The distance to the site's neighbours of TiS2 (sheet) as a function of share of Ti replaced by Ta

Using GFN1-xTB in tblite 0.8.0, we looked for the share of Ti replaced by Ta at which the distance to the site's neighbours of TiS2 (sheet) comes to 2.3927 Å, allowing a deviation of 0.0006 Å. The available runs are restricted to 0, 6.25, 11.11 and 25 %, and intermediate settings were not computed.

At 11.11 %, the starting point, the result is 2.3945 Å.

As the result is too high and the direction is not yet known, a second run at 6.25 % followed, giving 2.3917 Å. Between the neighbouring settings 6.25 % and 11.11 % the result crosses the target of 2.3927 Å, but neither lies within the tolerance, so no available setting fits. Of the two, 6.25 % comes closest with 2.3917 Å, and a linear estimate puts the target at about 8.0 %.